For Ba3ZrTi2O9 (P4/mmm), the question is which biaxial strain in the (100) plane yields a density of 5.79 g/cm³, within 0.02 g/cm³. The answer is sought through SevenNet-0 calculations performed with SevenNet 0.13.0. Results can be obtained at -3, -1.5, 0, +1.5 and +3 %. Intermediate or additional settings are not available.

The search begins at 0 %, which gives 5.90 g/cm³. At this stage the result is too high. It is known that stretching a crystal usually lowers its density. The search therefore moves to +1.5 %, where the value is 5.78 g/cm³. This lies within the tolerance, and the search ends here. Interpolation between the calculated points gives about +1.38 % for a value of exactly 5.79 g/cm³.